The question considered here is which biaxial strain in the (0001) plane brings the density of TaVSiC (R3m) to 8.699 g/cm³, to within 0.010 g/cm³. It is answered by calculations in VASP with PBE. Runs were possible at -1.2, 0, +1.2 and +2.4 % only, and the discussion below is confined to these settings.

The search begins at +2.4 %, where the result is 8.530 g/cm³.
At +1.2 %, the calculation gives 8.615 g/cm³. This setting was selected because the preceding value was too low and because stretching a crystal usually lowers its density.
The straight line defined by the last two results crosses the target at roughly 0.0 %. The run at 0 %, the nearest setting, gives 8.704 g/cm³.
As this value is within the tolerance of the target, the search is concluded, having required three runs in total.